### Finding the pressure that gives MgF2 (Pa-3) a target volume per atom

The volume per atom of MgF2 (Pa-3) depends on the pressure, and r2SCAN runs in GPAW are used to find where it reaches 8.84 Å³, within 0.06 Å³. Only the settings 0, 5, 10 and 20 GPa are supported for runs.

Starting at 10 GPa, the run returns 9.34 Å³.

The current value is too high. Since pressure lowers the volume per atom, the next run uses 20 GPa, which gives 8.82 Å³.

The result matches the target 8.84 Å³ within the tolerance, so no further runs are needed.

An interpolation between the runs puts the exact target of 8.84 Å³ near 19.62 GPa.